Calculations with r2SCAN in VASP 6.6.1 were used to determine the biaxial strain in the (010) plane at which Si3GeSn4 (Pmm2) attains an in-plane stress of -3.14 GPa, within 0.30 GPa. Within this study, runs can be made at -2.4, -1.2, +1.2 and +2.4 % and at no other setting.

A first calculation at -1.2 % results in -1.64 GPa.

At this stage the result was too high. It is known that more stretching needs more tensile stress, so -2.4 % was chosen next, giving -3.28 GPa.

No further settings were tried, as this value falls within the tolerance. The search thus required two runs.